Goal: find the biaxial strain in the (0001) plane at which the strain normal to the plane of Si3Ge (P3m1) reaches 0.54 %, within 0.05 %. We run PET-OMat-S calculations in UPET. The only settings we can calculate are -1.6, -0.8, +0.8 and +1.6 %.

Starting point −0.8 %. Result: 0.26 %. The value so far is too low. Since a crystal that is stretched in a plane usually gets thinner across it, the next run moves to −1.6 %, which gives 0.54 %. The result falls within the tolerance, and the search ends.